The question addressed here is at which biaxial strain in the (001) plane the band gap of Ba2YNbO6 (Fm-3m) reaches 2.975 eV, within 0.008 eV, and calculations with VASP at the PBEsol level are used to answer it. Because runs can be performed only at 0, +0.8, +1.6 and +2.4 %, the discussion that follows is confined to these settings.

At 0 %, the initial calculation yields 3.036 eV.

A value that is too high at the very end of the range leaves only the settings on one side to be tried, and the search accordingly moved to +0.8 %, where the result was 2.980 eV. As this result falls within the tolerance around the target of 2.975 eV, the search stopped at this point.